The pressure at which MgO (P6_3/mmc) has a density of 3.32 g/cm³ (tolerance 0.02 g/cm³) is determined from a series of LDA calculations with SIESTA. Calculations are available only at 0, 4, 8, 12 and 16 GPa.

Starting at 0 GPa, the value obtained is 3.08 g/cm³. The result is too low. The next setting, 8 GPa, was taken on the side indicated by the fact that pressure raises the density. It gave 3.24 g/cm³. A straight line through the last two results puts the target near 12.0 GPa. At 12 GPa, the nearest setting available, the value is 3.32 g/cm³. This is within the tolerance of the target, and the search ends.